Among 8 crystals of three elements, a crystal with a bulk modulus of 26 GPa within 6 GPa is sought. The bulk modulus is calculated for one candidate at a time, with PBE in VASP.

Listed below is the mean nearest-neighbour distance of every candidate, as known from earlier calculations.

```
candidate          mean nearest-neighbour distance (Å)
ScInN2 (P4/mmm)                                  2.301
NaNbO3 (R-3)                                     1.997
Li2TlPb (Heusler)                                3.058
NaAuHg (P-6m2)                                   2.987
LiInS2 (I-42d)                                   2.464
Al3Rh2Ir (P-3m1)                                 2.601
Zn2CdTe3 (P3m1)                                  2.705
Cd2HgTe3 (I-4m2)                                 2.869
```

Earlier results for crystals of three elements show that those with a larger mean nearest-neighbour distance mostly have a lower bulk modulus. For crystals of three elements, this is used to guide the choice. The bulk modulus of Zn2CdTe3, taken first, comes out as 40 GPa. A larger mean nearest-neighbour distance is sought because the last value is too high. The candidate Cd2HgTe3 (2.869 Å) is taken and gives 35 GPa. With the result too high, NaAuHg is calculated next, as its mean nearest-neighbour distance of 2.987 Å is larger. The value obtained is 29 GPa. This result is close enough to 26 GPa, and the crystal is taken as the one sought. In total, three runs were made.